**The biaxial strain in the (0001) plane that gives Au3Pt2 (R-3m) a chosen density**

For Au3Pt2 (R-3m), the density depends on biaxial strain in the (0001) plane. The aim is a value of 19.767 g/cm³, within 0.030 g/cm³. The calculations are done with OFR2 in VASP. The settings at which a calculation may be performed are restricted to -2, -1, 0, +1 and +2 %.

A first calculation at 0 % gives 20.054 g/cm³. So far the result was too high. It is known that stretching a crystal usually lowers its density. That pointed to +1 % as the next setting. The run gave 19.897 g/cm³.

A linear estimate puts the target near +1.8 %. The nearest setting available is +2 %. There the result is 19.747 g/cm³. The target is 19.767 g/cm³, and this is within the tolerance. We stop here.

The table shows each run in turn. The first row is the first run made.

```
strain (%)  density (g/cm³)
0                    20.054
1                    19.897
2                    19.747
```